The aim is to find the thickness of a film with (10-10) faces at which BP (wurtzite) has a band gap of 0.83 eV, within 0.02 eV. The runs were made with PBEsol in VASP 6.6.1. The choice is limited to 5.5, 8.3, 11 and 13.8 Å, since these are the only settings at which runs can be made.

The first run, at 8.3 Å, gives 0.60 eV.
The value is below the target, and a single run does not show which way to go. A second run at 11 Å gives 0.45 eV.
Going in the other direction, the next run at 5.5 Å gives 0.84 eV.
Since this falls within the tolerance, the search is complete after three runs.

For reference, all of these runs are collected in the following table in the order they were carried out.

```
thickness (Å)	band gap (eV)
8.3	0.60
11	0.45
5.5	0.84
```